Among 10 crystals of space group C222, one with a formation energy of -0.3941 eV/atom, within 0.0200 eV/atom, was sought. The formation energy was calculated for one candidate at a time with GPAW at the PBEsol level.

The candidates are listed below together with their volume per atom, taken from earlier calculations.

| candidate | volume per atom (Å³) |
|---|---|
| Ta2WSi6 | 14.0 |
| La2Mg5Cd3 | 25.3 |
| HfV2Si6 | 13.7 |
| Ga3AsP2 | 21.4 |
| HfNb2Si6 | 14.9 |
| CoAgSn8 | 23.2 |
| Si2GeO6 | 14.9 |
| AuPdSn8 | 24.1 |
| Ta3Si2Ge4 | 15.4 |
| HfTa2Si6 | 14.8 |

Earlier results for crystals of space group C222 show that those with a larger volume per atom mostly have a higher formation energy. This is used to guide the choice of candidates. A first calculation for CoAgSn8 gave -0.0712 eV/atom. The value exceeds the target. Accordingly, Ga3AsP2, whose volume per atom is smaller at 21.4 Å³, was calculated next and yielded -0.3538 eV/atom. Since the last result was too high, a candidate with a smaller volume per atom was taken. For Ta3Si2Ge4 (15.4 Å³), -0.3990 eV/atom was obtained. This crystal is therefore the one that was sought, and the search is ended.